## Selecting one of the crystals of space group Cm that contain sulfur by band gap

The aim was to find, among 8 crystals of space group Cm that contain sulfur, one whose band gap is 1.9 eV to within 0.1 eV. I used r2SCAN in VASP and calculated one candidate at a time. The structures used here were relaxed beforehand with PBEsol. For all candidates, the mean atomic mass was known beforehand. It is listed here.

| candidate | mean atomic mass (u) |
|---|---|
| MgZn2CdS4 | 49.5 |
| Zn2SeS | 60.4 |
| Mg2GeS2O2 | 31.1 |
| Zn3Cd5S8 | 63.4 |
| Cd2SeS | 84.0 |
| NbVWS8 | 53.1 |
| Cd5PbSe3S3 | 91.9 |
| Hg2SeS | 128.1 |

I relied on a trend seen in earlier results for crystals of space group Cm that contain sulfur: where the mean atomic mass is higher, the band gap mostly falls. I started with Cd2SeS, which gives 1.3 eV. Since the result is too low, the next candidate has a lower mean atomic mass. I chose Zn3Cd5S8 (63.4 u), which gives 1.9 eV. This crystal meets the target of 1.9 eV, and I ended the search here.